A density of 3.679 g/cm³, within 0.009 g/cm³, was sought for MgO (rock salt) by varying the pressure. All runs were performed with rigid-ion Morse in LAMMPS 22 Jul 2025. Runs are restricted to the settings 0, 3, 6 and 9 GPa.

A first run was made at 0 GPa and gave 3.511 g/cm³. Because pressure raises the density, a value that is too low indicates on which side the next setting should lie. Accordingly, 6 GPa was tried, with a result of 3.629 g/cm³. A linear estimate from the last two runs places the target near 8.5 GPa. The run was made at 9 GPa, the closest setting available, and gave 3.682 g/cm³. This lies within the tolerance, and the search was ended after three runs.